For CuSe (P4/nmm), a Fermi velocity of 4.823 ×10⁵ m/s is targeted, with a tolerance of 0.020 ×10⁵ m/s. The biaxial strain in the (001) plane is varied, and each setting is calculated with LDA in CP2K 2026.2. The search is restricted to 0, +0.8, +1.6 and +2.4 %, since runs are possible at these settings alone.

The first run, at 0 %, gives 4.923 ×10⁵ m/s. The first run was made at an extreme setting. Its result was too high. This left only the settings on one side as candidates. The next choice was +0.8 %, which gave 4.864 ×10⁵ m/s. Drawing a straight line through the last two points places the target near +1.36 %. At +1.6 %, the nearest setting, the result is 4.789 ×10⁵ m/s. The target of 4.823 ×10⁵ m/s lies between the results for +0.8 % and +1.6 %. These two settings are neighbours among those available. Neither result lies within the tolerance. The closer of the two is +1.6 %, with 4.789 ×10⁵ m/s. A straight line between the two results reaches the target at about +1.24 %.